Adjusting the biaxial strain in the (0001) plane to set the mean nearest-neighbour distance of WC (WC type)

We sought the biaxial strain in the (0001) plane at which the mean nearest-neighbour distance of WC (WC type) reaches 2.220 Å, within 0.001 Å, using r2SCAN calculations in the unnamed code. Runs can be carried out only at 0, +1, +2 and +3 %, with no intermediate settings.

We began at 0 %, which yields 2.200 Å. It is known that stretching a crystal usually moves its atoms apart. As the value reached so far is too low, the search moves to the side this points to, where +1 % gives 2.210 Å. From a straight line through the last two points, the target should lie at roughly +2.0 %. The run at +2 %, the nearest setting available, yields 2.220 Å. This agrees with the target of 2.220 Å within the tolerance, and the search therefore ends here.